### Candidates among crystals of four elements for a required band gap

Among 13 crystals of four elements, the one with a band gap of 1.9 eV, within 0.2 eV, was sought. The band gap was calculated for one candidate at a time with PBE0@PBE in GPAW. The structures used had been relaxed beforehand with PBE. The candidates are listed below together with their known mean atomic mass.

```
candidate   structure  mean atomic mass (u)
YAl2GaO6           R3                  30.9
Ba2Zn3PbO6         C2                  64.5
AlGaIn2S6          R3                  51.9
BaSrHf2O6       I-42m                  67.8
BaCaZr2O6       Fm-3m                  45.6
Na2Li2B2O5         P1                  14.7
GeSnTeS           R3m                  87.8
AlGa2InO6          Cm                  37.7
Si2GeSnO8        Pmmm                  31.3
K2SnPbI6       P4/mmm                 116.6
Pb6Te2SeS3       P2/m                 139.5
Ge2SnTe2S          Cm                  91.9
AuSn2BiO6        Pmm2                  73.9
```

In the search, use was made of the tendency, seen in earlier results for crystals of four elements, of a higher mean atomic mass to go mostly with a smaller band gap.

1. The search was begun with Ba2Zn3PbO6, for which 4.4 eV was obtained.
2. Too high a result led to the choice of a crystal with a higher mean atomic mass, namely K2SnPbI6 (116.6 u), which yielded 2.0 eV.

With this, the sought crystal was found after two runs in total.